At which pressure does the volume per atom of In2Au (antifluorite) reach 21.3 Å³, within 0.1 Å³? Calculations with PBEsol in ABINIT 10.8.3 answer this. Runs can only be done at 0, 2, 4 and 8 GPa.

A first run at 0 GPa gives 23.3 Å³. The current result is too high, and pressure lowers the volume per atom. The search therefore continues with 2 GPa, which gives 22.7 Å³. A straight line through the last two runs reaches the target at about 6.7 GPa. The nearest available setting is 8 GPa, which gives 21.3 Å³. That meets the target within the tolerance, so the search finishes with three runs.

For reference, the runs described so far are listed below in their original order.

```json
[
  {"pressure (GPa)": 0, "volume per atom (Å³)": 23.3},
  {"pressure (GPa)": 2, "volume per atom (Å³)": 22.7},
  {"pressure (GPa)": 8, "volume per atom (Å³)": 21.3}
]
```